For Lu (hcp), we seek the pressure at which the product of resistivity and mean free path equals 8.75 ×10⁻¹⁶ Ω m² within 0.06 ×10⁻¹⁶ Ω m², using PBEsol calculations in the unnamed plane-wave code. For reference, the available settings are 0, 2, 4 and 8 GPa, and no others.

Starting at 0 GPa, the calculation gives 9.37 ×10⁻¹⁶ Ω m².
A value above the target at the outermost setting leaves settings on one side only. The next, 2 GPa, yields 9.06 ×10⁻¹⁶ Ω m².
The last two points define a straight line that meets the target at about 4.0 GPa. At 4 GPa, the closest available setting, the value is 8.76 ×10⁻¹⁶ Ω m².
This falls within the tolerance, so the search is complete.